One at a time, candidates from 11 crystals with the zinc-blende structure are calculated with mBJ in VASP, until one shows a minimum direct gap of 2.586 eV within 0.100 eV. Before these calculations, the structures were relaxed with a different method, r2SCAN. Already available for all candidates is the mean atomic mass, listed here:

```
candidate	mean atomic mass (u)
SiGe	50.4
CdSe	95.7
CdS	72.2
CdTe	120.0
AlAs	51.0
MgSe	51.6
GaAs	72.3
AlP	29.0
GaSb	95.7
ZnTe	96.5
InAs	94.9
```

For crystals with the zinc-blende structure, earlier results suggest that the minimum direct gap is mostly smaller where the mean atomic mass is higher. The choice of candidates follows this trend.

The calculation for GaSb, the first candidate, gives 0.814 eV. That is too low, so a crystal with a lower mean atomic mass comes next: MgSe, whose mean atomic mass is 51.6 u. It gives 4.021 eV. Joining the last two results with a straight line points to a mean atomic mass of roughly 71.3 u. Of those left, CdS, at 72.2 u, is nearest. It gives 2.608 eV. That matches the target of 2.586 eV, and the search stops with this crystal.